### Determination of the strain along [001] under uniaxial stress at which TiW (Cmmm) attains a specified maximum zone-centre phonon frequency without LO shift

A value of the strain along [001] under uniaxial stress is sought for which TiW (Cmmm) has a maximum zone-centre phonon frequency without LO shift of 216.75 cm⁻¹, within 0.60 cm⁻¹. The maximum zone-centre phonon frequency without LO shift is calculated with PET-MAD-S 1.6 using UPET 0.3.1. Only the settings 0, +1.2, +2.4 and +3.6 % can be used for runs.

The search is begun at +1.2 %, where 220.98 cm⁻¹ is found.

This is too high. Since one run does not show which direction to take, a second run is made at +2.4 %, giving 217.00 cm⁻¹.

With 217.00 cm⁻¹ at +2.4 %, the result lies within the tolerance, and the search ends after two runs.